For Al2B4Sb2As3P (Cm), the strain along [010] under uniaxial stress is varied until the transverse strain is within 0.1 % of -0.6 %. All runs use PET-OMat-S in UPET. Calculations are available only at -3, -1.5, +1.5 and +3 %.

At -1.5 %, the first calculation yields 0.3 %.
Value so far: too high. Physically, a crystal that is stretched in one direction usually shrinks across it. The search therefore moves to +1.5 %, with the result -0.3 %.
A straight line through the last two runs reaches the target at about +3.0 %. The nearest available setting is +3 %, which gives -0.6 %.
The result matches -0.6 % within the tolerance. The search ends after three runs.